**Finding the uniaxial strain along x at which CdGa2Se4 (I-4) reaches a target band gap**

At what uniaxial strain along x does CdGa2Se4 (I-4) reach a band gap of 1.32 eV, within 0.01 eV? Calculations with PBEsol in the unnamed code can answer that, as follows. Only the following settings can be run: 0, +0.75, +1.5, +2.25 and +3 %.

Starting at 0 %, the calculation gives 1.37 eV. The first run used a setting at one end of the range, and its value came out too high. That leaves only the settings on one side, so the next run uses +1.5 %. It gives 1.32 eV. That is within tolerance of the target, so the search stops here.